Let's find a crystal among 8 films with (110) faces whose surface energy is 0.42 J/m², within 0.05 J/m². We run the unnamed code with HSE06 on one candidate at a time.

Each candidate's mean nearest-neighbour distance is already known from earlier calculations, and the table collects them:

| candidate | crystal structure | film | mean nearest-neighbour distance (Å) |
|---|---|---|---|
| HgZnTe2(110) | I-42d | 13.4 Å | 2.6738 |
| HfO2(110) | P2_1/c | 10.8 Å | 2.0320 |
| Sr2SnO4(110) | Cmce | 7.8 Å | 2.1013 |
| ZrO2(110) | P2_1/c | 10.9 Å | 2.0359 |
| Ti3Pb2O8(110) | C2/m | 5.3 Å | 1.9067 |
| Cs4TlCl5(110) | I4 | 7.6 Å | 3.3021 |
| CdSn4Se5(110) | I4/m | 13.2 Å | 2.7230 |
| MgZnTe2(110) | I-42d | 15.5 Å | 2.6696 |

We can use a trend from earlier results: among films with (110) faces, when the mean nearest-neighbour distance goes up, the surface energy mostly goes down. So when the surface energy should be lower, we pick a candidate whose mean nearest-neighbour distance is larger.

First up is ZrO2(110), with a surface energy of 1.35 J/m². The result exceeds the target. The next choice, CdSn4Se5(110), has a larger mean nearest-neighbour distance of 2.7230 Å and gives 0.14 J/m². From the last two results, a straight line says we need a mean nearest-neighbour distance of roughly 2.5640 Å. Among the remaining crystals, MgZnTe2(110) is nearest with 2.6696 Å. Its result is 0.31 J/m². With the value below the target, Sr2SnO4(110) is tried next for its smaller mean nearest-neighbour distance of 2.1013 Å. The result is 1.09 J/m². After four runs, the picture is this. Based on our results and the rule behind the search, the wanted crystal should have a mean nearest-neighbour distance between 2.1013 Å and 2.6696 Å. When we check the untried candidates, not one of them has a mean nearest-neighbour distance in that interval. So we close the search without finding it. For reference, the closest value we saw was MgZnTe2(110)'s, 0.31 J/m².